# SrHfTi2O6 (P4/mmm): adjusting pressure to obtain a required volume per atom

At which pressure does the volume per atom of SrHfTi2O6 (P4/mmm) reach 11.43 Å³, within 0.02 Å³? This is determined here through MACE-MPA-0 calculations in MACE 0.3.16. Calculations are available only at the following settings: 0, 2, 4 and 6 GPa.

The search begins at 0 GPa, which gives 11.79 Å³. At this stage the result is too high. It is known that pressure lowers the volume per atom. The search therefore moves to 2 GPa, where the value is 11.66 Å³. The straight line through the previous two results meets the target at about 5.5 GPa. Taking the nearest available setting, 6 GPa, the value obtained is 11.43 Å³. The value is sufficiently close to the target of 11.43 Å³, and the search is complete after three runs.

For reference, every run from the preceding account is given below in the sequence in which it was made.

```
pressure (GPa)  volume per atom (Å³)
0                              11.79
2                              11.66
6                              11.43
```